Here we look for a crystal among 10 crystals of space group I-4m2 with a degree of spin polarisation near the Fermi level of 71.52 %, within 2.00 %, calculating the degree of spin polarisation near the Fermi level with PBE in Quantum ESPRESSO candidate by candidate. For each candidate, the mean nearest-neighbour distance is known from earlier calculations:

| candidate | mean nearest-neighbour distance (Å) |
|---|---|
| MnFePd2 | 2.66 |
| NbVO4 | 1.99 |
| MnMoN | 2.02 |
| TiNbO4 | 2.01 |
| BaMnIrAs2 | 2.67 |
| Fe2CoNi | 2.49 |
| CaFeCoSb2 | 2.68 |
| MnFePt2 | 2.67 |
| BaCoNiAs2 | 2.57 |
| CsFeMoP2 | 2.63 |

For crystals of space group I-4m2, earlier results point to a simple pattern: the mean nearest-neighbour distance and the degree of spin polarisation near the Fermi level tend to move in opposite directions. A larger mean nearest-neighbour distance mostly means a lower degree of spin polarisation near the Fermi level, and the choice follows from that. The search starts with CaFeCoSb2, which gives 18.61 %. Too low. Moving to a smaller mean nearest-neighbour distance, the next choice is MnMoN (2.02 Å), which yields 28.73 %. Since the result is below the target, a crystal with a smaller mean nearest-neighbour distance comes next. NbVO4, at 1.99 Å, gives 88.74 %. To bring the value down, a crystal with a larger mean nearest-neighbour distance is needed. TiNbO4, with a mean nearest-neighbour distance of 2.01 Å, gives 71.54 %. This crystal is within the tolerance, and the search is complete.